# Finding the biaxial strain in the (111) plane that gives Al4AsP3 (P-43m) a chosen volume per atom

My aim was to find the biaxial strain in the (111) plane for which the volume per atom of Al4AsP3 (P-43m) comes to 21.45 Å³ with an accuracy of 0.03 Å³. I did this with GFN1-xTB in tblite 0.8.0. My calculations are limited to the settings -0.75, 0, +0.75 and +1.5 %.

For a starting point I chose +0.75 %. This gave 21.65 Å³.

Because stretching a crystal usually gives it more volume, and my value was too high, I tried -0.75 % next and obtained 21.20 Å³.

The straight line through the two most recent points meets the target at about +0.08 %, so I chose 0 % as the nearest possible setting. This gave 21.43 Å³.

Since this lies within the tolerance, I took it as the final result and stopped.